Candidates from 11 films with (100) faces that contain arsenic are calculated one by one with PBEsol in VASP 6.6.1 until one has a band gap of 1.8 eV within 0.1 eV. The mean nearest-neighbour distance of each candidate, known from earlier calculations, is listed below.

```
candidate	crystal structure	film	mean nearest-neighbour distance (Å)
NaMgAs(100)	P4/nmm	10.9 Å	2.7170
Zr4As4C(100)	I4/mmm	9.3 Å	2.4510
RbZrFeAs2(100)	I-4m2	4.2 Å	2.6328
Ga3SbAs2(100)	Imm2	8.2 Å	2.4730
In3As2P(100)	Imm2	8.5 Å	2.5602
AlGa2Sb2As(100)	I-4m2	8.0 Å	2.6973
BaPd2As2(100)	I4/mmm	6.7 Å	2.6415
AlGa2In2As5(100)	Imm2	4.1 Å	2.4493
Ga2AsN(100)	Pmn2_1	3.6 Å	1.9913
Al4GaAs5(100)	Imm2	4.0 Å	2.3973
Al5SbAs4(100)	I-4m2	6.1 Å	2.4769
```

Earlier results for films with (100) faces that contain arsenic show that those with a larger mean nearest-neighbour distance mostly have a smaller band gap, which guides the choice.

The first candidate, In3As2P(100), gives 1.0 eV. A smaller mean nearest-neighbour distance should raise the result, so Al4GaAs5(100) (2.3973 Å) is calculated next, giving 1.8 eV. This result is within tolerance of the target, so this is the crystal sought.